The band gap of crystals of space group C222 that contain oxygen and the search for a target value

Which of 9 crystals of space group C222 that contain oxygen has a band gap of 3.3 eV, within 0.2 eV? To answer this, candidates are calculated one after another with PBE in GPAW with local orbitals. Before these calculations, the structures were relaxed with a different method, PBEsol.

The candidates and their known mean atomic masses are listed in the table.

```
candidate	mean atomic mass (u)
Si2CO6	18.24
Hf3NbO8	63.03
HfSi2O6	36.74
Ti3NbO8	30.37
NbMo3O8	42.40
NbV3O8	31.14
TiSi2O6	22.23
NbW3O8	64.37
ZrHfTiSnO8	47.02
```

Among crystals of space group C222 that contain oxygen, a higher mean atomic mass has mostly come with a smaller band gap in earlier results. The search used this to decide which candidate to try.

The first calculation, for NbV3O8, gives 0.0 eV. Since the value is too low, the next candidate is Si2CO6, with a lower mean atomic mass of 18.24 u. Its result is 6.1 eV. From a straight line through the last two results, the target should lie at a mean atomic mass of about 24.16 u. TiSi2O6, at 22.23 u, is the nearest of those left and gives 4.1 eV. Because this is too high, we move to a higher mean atomic mass and calculate Ti3NbO8, whose mean atomic mass is 30.37 u. This gives 0.0 eV. The search ends here without a match. After four runs, the results and the search rule place the mean atomic mass of the wanted crystal between 22.23 u and 30.37 u, but no remaining candidate falls in that interval. TiSi2O6 came closest at 4.1 eV.